## Finding the biaxial strain in the (001) plane that sets the volume per atom of Sn5PbO6 (P4mm)

Goal: the biaxial strain in the (001) plane where Sn5PbO6 (P4mm)'s volume per atom comes to 18.767 Å³, within 0.050 Å³. Calculations are done with rev-vdW-DF2 in VASP. Runs are possible only at -1.5, 0, +1.5 and +3 %.

At 0 %, the first run gives 18.369 Å³. The current value is too low. Physics tells us that stretching a crystal usually gives it more volume. This points to +1.5 %, which gives 18.660 Å³. The value moved toward the target but did not reach it. A run further on, at +3 %, gives 18.926 Å³. The results for +1.5 % and +3 % bracket 18.767 Å³. Both miss the tolerance. We report +1.5 % as the closest, with 18.660 Å³. A straight line through the two results gives about +2.1 % for the target.